**Finding the thickness of a film with (110) faces that gives GdS (rock salt) a chosen net spin moment per atom**

Our question is at what thickness of a film with (110) faces the net spin moment per atom of GdS (rock salt) reaches 3.512 μB, allowing a tolerance of 0.004 μB. To answer it, we run calculations with PBEsol in the unnamed plane-wave code. Only 3.9, 5.9, 7.8 and 9.8 Å are available as settings for the runs, and any answer must be chosen from among them.

At 3.9 Å, the starting point of the search, the result is 3.668 μB. Since the first run sat at the edge of the available settings and its value was too high, all remaining candidates lie on one side. Of these, 5.9 Å comes next, and it gives 3.520 μB. The value moved toward the target without reaching it, so we take a further step to 7.8 Å. The result is 3.511 μB. This is close enough to 3.512 μB to count as a match, so no further runs are needed. In total we made three runs.